The question is at which thickness of a hydrogen-capped film with (11-20) faces the band gap of SiGe3 (P3m1) reaches 1.110 eV, within 0.050 eV. I answered it with PBEsol calculations in GPAW. For reference, the setup only allows runs at 5.9, 7.9, 9.9 and 11.9 Å.

The first setting tried is 7.9 Å, which gives 1.369 eV.

The value is above the target, but a single run doesn't show the direction. A second run at 5.9 Å gives 1.935 eV.

That went the wrong way, so the next setting is 11.9 Å, on the opposite side. It comes out at 0.853 eV.

Between 7.9 Å and 11.9 Å the value crosses the target, so 9.9 Å is next. It comes out at 1.079 eV.

This one is inside the tolerance, which ends the search.